From a set of 11 crystals that contain silicon, a crystal with an effective electron mass of 0.50 mₑ is sought, with a tolerance of 0.02 mₑ. The effective electron mass is computed for one candidate at a time using PBE in GPAW 26.7.0. The following table gives the minimum direct gap of each candidate, taken from previous calculations.

| candidate | structure | minimum direct gap (eV) |
|---|---|---|
| SiSb2O7 | P6_3/m | 1.844 |
| Si4GePbN8 | I-4 | 1.899 |
| Si7Ge3 | R3m | 0.853 |
| SnSiO4 | P321 | 2.230 |
| Si2Ge3C5 | Cm | 1.146 |
| Zr3Si3N8 | Pm | 1.943 |
| HfTiSi8C10 | Cm | 1.020 |
| In2SiGeO7 | Pm | 1.781 |
| Hf2SiGeO8 | R3m | 4.478 |
| SiGe5N8 | R-3m | 2.124 |
| ZrSiO4 | F-43m | 4.910 |

For crystals that contain silicon, previous results indicate that the effective electron mass is mostly larger where the minimum direct gap is larger. The next candidate is chosen on this basis.

The first candidate is ZrSiO4, whose effective electron mass comes out as 0.67 mₑ.

Being above the target, this result points to a crystal with a smaller minimum direct gap. Hf2SiGeO8, whose minimum direct gap is 4.478 eV, gives 0.71 mₑ.

The result for Hf2SiGeO8 moved away from the target, contrary to the rule of thumb, which shows that the minimum direct gap is not the only factor. The search continues. Since the result exceeds the target, the next candidate should have a smaller minimum direct gap. SnSiO4, at 2.230 eV, is selected and yields 0.50 mₑ.

This crystal is therefore the one sought, and the search ends after three runs.